We want to find the strain along the line at right angles to a shortest lattice vector under uniaxial stress at which the minimum direct gap of MoSe2 (single layer) reaches 1.491 eV, within 0.006 eV. To answer this, we run calculations with PW91 in FLEUR MaX-R8.1. Before these calculations, we relax the crystal structures with PBE. Our runs are limited to the settings -1.2, 0, +1.2 and +2.4 %.

The first run, at 0 %, gives 1.440 eV. We are below the target but cannot yet tell which way to go, so we run at -1.2 % as well. This gives 1.488 eV. The search stops here, with two runs in total, because this value matches 1.491 eV closely enough.